We seek, among 10 crystals that contain gallium, a crystal whose density of states near the Fermi level is 0.16 states/eV per atom, to within 0.01 states/eV per atom. Candidates are calculated one after another with rev-vdW-DF2 in CP2K 2026.2. Before these calculations, the structures were relaxed with PBEsol.

The following table gives the known mean atomic mass of each candidate.

<table>
<tr><th>candidate</th><th>structure</th><th>mean atomic mass (u)</th></tr>
<tr><td>GaSiN2</td><td>P6_3/mmc</td><td>31.5</td></tr>
<tr><td>TiGa3</td><td>I4/mmm</td><td>64.3</td></tr>
<tr><td>GaCN2</td><td>P6_3/mmc</td><td>27.4</td></tr>
<tr><td>Nb2GaC</td><td>P6_3/mmc</td><td>66.9</td></tr>
<tr><td>NbGaC2</td><td>P-3m1</td><td>46.7</td></tr>
<tr><td>TiGaSb</td><td>Fdd2</td><td>79.8</td></tr>
<tr><td>GaIn3Te4</td><td>P-1</td><td>115.6</td></tr>
<tr><td>GaGeN2</td><td>P6_3/mmc</td><td>42.6</td></tr>
<tr><td>GaAuTeSe</td><td>P4mm</td><td>118.3</td></tr>
<tr><td>Al2GaCu2</td><td>P3m1</td><td>50.2</td></tr>
</table>

Earlier work on crystals that contain gallium shows a common tendency. Those with the higher mean atomic mass mostly also have the higher density of states near the Fermi level. The next candidate is chosen with this in mind.

The search starts with Nb2GaC. The result is 0.43 states/eV per atom. The value lies above the target. A lower mean atomic mass is called for, and GaCN2, at 27.4 u, gives 0.16 states/eV per atom. With this result the target is met within the tolerance. This crystal is the answer, and the search took two runs.